Here is how I found the biaxial strain in the (001) plane at which Al4Sb3As (I-42m) has a volume per atom of 27.9 Å³, to within 0.1 Å³. All runs were done with SCAN in VASP. I should add that I can only run the calculations at -2.4, -1.2, 0, +1.2 and +2.4 % and at nothing in between.

At +2.4 %, the first calculation came out at 28.3 Å³. Since the value was too high and stretching a crystal usually gives it more volume, the sensible next step was 0 %. It gave 27.6 Å³.

A linear estimate from the last two runs gives roughly +1.0 %, and since +1.2 % is the nearest available setting, I ran that and obtained 27.9 Å³. Since this lies within the tolerance, the search was complete after three runs.